**Picking one of the crystals that contain tantalum by its density**

Here the question is which crystal among 15 crystals that contain tantalum reaches a density of 7.866 g/cm³, within 0.500 g/cm³. We calculate the density candidate by candidate with PET-OMAD-S in UPET.

The following table shows the known mean atomic mass of all candidates.

| candidate | structure | mean atomic mass (u) |
|---|---|---|
| Ta2AlGe | Immm | 115.4 |
| Ta5W | Cmmm | 181.4 |
| ScTaGe2S6 | Fm-3m | 56.4 |
| HfTaCN | Pmm2 | 96.4 |
| NaLaTa2O6 | P4/mmm | 62.0 |
| Ta6SnPb | Pm-3 | 176.5 |
| TaSi3C4 | P3m1 | 39.2 |
| TaC2 | P6/mmm | 68.3 |
| TaCuN2 | R-3m | 68.1 |
| TaNb2P3 | I4/mmm | 76.6 |
| ZrTa2C3 | P-3m1 | 81.5 |
| TaAlOs2 | Heusler | 147.1 |
| HfTaCN | Pmn2_1 | 96.4 |
| TaNb2VS10 | Cm | 52.7 |
| TiTaAl2Ru4 | R-3m | 85.9 |

Earlier results for crystals that contain tantalum show that those with a higher mean atomic mass mostly have a higher density, and we use this to guide the choice of candidates. As a first candidate we take TaSi3C4, which gives 5.772 g/cm³. The result lies below the target. Following the rule of thumb, we pick a crystal whose mean atomic mass is higher, namely NaLaTa2O6 (62.0 u), and obtain 8.095 g/cm³. The search among the crystals is complete, since this one meets the target of 7.866 g/cm³.